Finding the biaxial strain in the (001) plane at which Be2C (antifluorite) has the wanted density

Using PBEsol in Quantum ESPRESSO, we search for the biaxial strain in the (001) plane that brings the density of Be2C (antifluorite) to 2.411 g/cm³, accepting any result within 0.008 g/cm³. The setup allows runs at -1.6, -0.8, 0, +0.8 and +1.6 % only, and nothing in between.

The first run, at −0.8 %, gives 2.531 g/cm³.

Our current value was too high. Physics helps here: stretching a crystal usually lowers its density. That fixes the side of the next setting, +0.8 %, and the run there gave 2.454 g/cm³.

Drawing a straight line through the last two results puts the target at roughly +1.69 %. The next run was therefore at +1.6 %, the nearest available setting, and gives 2.416 g/cm³.

That meets the target of 2.411 g/cm³ within the tolerance, which ends the search after three runs.

The following table gives every run from this report, listed in the order in which it was done.

```
strain (%)  density (g/cm³)
−0.8                  2.531
0.8                   2.454
1.6                   2.416
```